## Pressure needed for a given density of ScTa2AlO8 (P2)

The question is at which pressure the density of ScTa2AlO8 (P2) reaches 7.127 g/cm³, within 0.020 g/cm³. Calculations with PET-OMat-S in UPET answer it. Runs are available only at 0, 4, 8 and 12 GPa.

At 0 GPa, the first run gives 6.980 g/cm³. The last result was too low. The next setting was chosen on the side indicated by a known effect. That effect is that pressure raises the density. With 8 GPa, the value is 7.256 g/cm³.

From a straight line through the last two runs, the target lies at about 4.3 GPa. At 4 GPa, the nearest setting, the result is 7.122 g/cm³. The search finished after three runs. The last result is within the tolerance.